Candidates among crystals of three elements with a prescribed maximum atomic spin moment

A crystal with a maximum atomic spin moment of 4.41 μB, to within 0.20 μB, is to be found among 11 crystals of three elements. Each candidate is calculated in turn with PBE+U in VASP 6.6.1.

Listed below, for each candidate, is the volume per atom as obtained in earlier calculations.

| candidate | volume per atom (Å³) |
|---|---|
| EuHfS3 (Pnma) | 23.15 |
| InFe3O6 (C2/m) | 12.38 |
| Gd6Fe7Pt16 (Fm-3m) | 17.49 |
| SrNiF4 (Cmc2_1) | 13.96 |
| Co2Te3O8 (C2/c) | 15.17 |
| Eu6Ga4Pt13 (Im-3m) | 20.14 |
| Eu2AgGe3 (Fddd) | 25.16 |
| Fe2Cu2O3 (I4_1/amd) | 13.40 |
| V7SnO12 (P1) | 11.10 |
| Li4EuPt (Pmma) | 20.73 |
| Mn3SnO7 (P2_1/m) | 11.36 |

A trend known from earlier results for crystals of three elements was used: a larger volume per atom mostly goes with a larger maximum atomic spin moment. Mn3SnO7 is calculated first. A maximum atomic spin moment of 3.94 μB is obtained. Since the value is too low, a candidate with a larger volume per atom is chosen. InFe3O6 (12.38 Å³) gives 4.28 μB. The target 4.41 μB is thereby met, so this crystal was taken as the one looked for.